### The biaxial strain in the (001) plane required for a target volume per atom of GaAlN2 (P-4m2)

At which biaxial strain in the (001) plane does the volume per atom of GaAlN2 (P-4m2) reach 11.27 Å³, within 0.01 Å³? LAK calculations in VASP answer this. Calculations are available only at the following settings: 0, +0.8, +1.6 and +2.4 %.

A first run is made at 0 %. It gives 11.12 Å³. The value so far is too low. Since stretching a crystal usually gives it more volume, the next run uses +1.6 %, which gives 11.28 Å³. With this value inside the tolerance, the search is complete after two runs.